Screening crystals that contain tellurium for a target density

Task: among 11 crystals that contain tellurium, find one with a density of 8.7 g/cm³ ± 0.2 g/cm³. Each candidate is calculated separately with SevenNet-l3i5 in SevenNet.

For all candidates, the mean atomic mass is known in advance:

```
candidate	structure	mean atomic mass (u)
Ge5Te2S3	R-3m	71.45
Mg3CdCu2Te6	Pm	89.83
Mg3ZnTe4	P-43m	81.09
AgSbTeSe	P3m1	109.05
SrZnTeO	Cmcm	74.15
TaVTe8	P422	125.27
ZnCu2GeTeSe3	P1	78.70
Cu2Pt2Te3S	I4/mmm	116.51
ZnCu2SiTe4	I-42m	91.37
Bi8Te3SeO8	C2/m	113.08
CaCuTeO	Pmmm	61.81
```

Earlier results for crystals that contain tellurium show that those with a higher mean atomic mass mostly have a higher density. This guides the choice of candidates.

1. First run: Ge5Te2S3, giving 5.2 g/cm³.
2. Below the target. Next is Cu2Pt2Te3S, whose mean atomic mass is higher at 116.51 u, with a result of 9.7 g/cm³.
3. A straight line through the last two results puts the target at a mean atomic mass of about 106.50 u. Nearest among the rest is AgSbTeSe (109.05 u), which gives 6.7 g/cm³.
4. Linear estimate: mean atomic mass ≈ 114.02 u. Closest remaining candidate: Bi8Te3SeO8, at 113.08 u. Result: 9.2 g/cm³.

After four runs, the search ends without a match. The results so far and the search rule place the wanted mean atomic mass between 109.05 u and 113.08 u, but none of the untried candidates falls in that range. The closest result was that of Bi8Te3SeO8, at 9.2 g/cm³.